Among 13 crystals of space group P4/mmm, the task is to find a crystal whose effective electron mass is 0.431 mₑ to within 0.030 mₑ. The effective electron mass is calculated with PBEsol, in GPAW, candidate by candidate. Below is the band gap of each candidate, taken from earlier calculations.

| candidate | band gap (eV) |
|---|---|
| ScAl2BiO6 | 1.95 |
| ScH2F | 2.02 |
| Ca2HfSnO6 | 2.87 |
| Tl3I2Br | 1.37 |
| BaCaZr2O6 | 3.21 |
| Cs2LiBiBr6 | 0.64 |
| NaTlCl2 | 2.68 |
| BaHf2PbS6 | 0.56 |
| NaSn2BiO6 | 1.78 |
| NaZr2BiO6 | 1.89 |
| YH2F | 2.31 |
| LaTa2TlO7 | 2.09 |
| LaH2F | 1.95 |

For crystals of space group P4/mmm, earlier data link a larger band gap to a larger effective electron mass in most cases, and this steers the selection. First comes NaTlCl2. Its effective electron mass is 0.527 mₑ. Too high, so the search moves to a smaller band gap and takes YH2F, with 2.31 eV. The result is 0.768 mₑ. The result for YH2F moved away from the target, against the rule of thumb, so the band gap is not all that counts. The search continues. As the value is above the target, NaSn2BiO6 is chosen next for its smaller band gap of 1.78 eV. It yields 0.374 mₑ. By a linear estimate, the target corresponds to a band gap of about 1.86 eV. Of the remaining candidates, NaZr2BiO6 is closest at 1.89 eV. Its result is 0.412 mₑ. The search ends with this crystal, which meets the target after four runs.